To find which of 11 crystals of space group Pm reaches a volume per atom of 23.13 Å³ within 0.60 Å³, the candidates are calculated one after another with VASP 6.6.1 at the PBEsol level. For all candidates the mean atomic mass is available in advance, as the following table shows.

```
candidate     mean atomic mass (u)
Al2Ni2Cu3Ag3                 68.56
Al5CuPt2                     73.58
AlGaIn3As2P3                 68.39
Sc4Al3GaN8                   27.66
Ge3Sn4C                      88.09
B6Sb2AsP3                    39.69
AlGa2As3                     65.20
Zn4Te2SeS                    78.47
BaSrIn2As2                  100.74
Al4SbAs2P                    51.31
Zr2TaNbC2N2                  63.54
```

Among crystals of space group Pm, earlier results indicate that a higher mean atomic mass mostly goes together with a larger volume per atom, which served as a guide in selecting the next candidate.

The first calculation, for Ge3Sn4C, returns 25.38 Å³. The value lies above the target, which points to a candidate whose mean atomic mass is lower. For Zn4Te2SeS, with 78.47 u, the result is 24.29 Å³. The linear estimate points to a mean atomic mass of about 68.23 u, and among the crystals still available AlGaIn3As2P3, at 68.39 u, lies closest. It gives 24.27 Å³. Because the last value is too high, AlGa2As3 is chosen next for its lower mean atomic mass of 65.20 u, yielding 22.79 Å³. As this result meets the target within the tolerance, this crystal is the one being looked for, and the search was complete after four runs.